At which strain along [0001] under uniaxial stress does the volume per atom of ZnSnO3 (R3c) come to 11.87 Å³, within 0.01 Å³? Runs with SevenNet-l3i5 in SevenNet were made to find out. No runs were possible between or beyond the listed settings, which were 0, +0.75, +1.5 and +2.25 %.

A first run at 0 % gave 11.75 Å³. So far the value had been too low. It is known that stretching a crystal usually gives it more volume. On that basis +0.75 % was chosen next, and it gave 11.79 Å³. From the last two runs, a linear estimate pointed to about +2.25 %. At +2.25 %, the nearest setting available, the result was 11.87 Å³. The result fell within the tolerance, and no further runs were needed.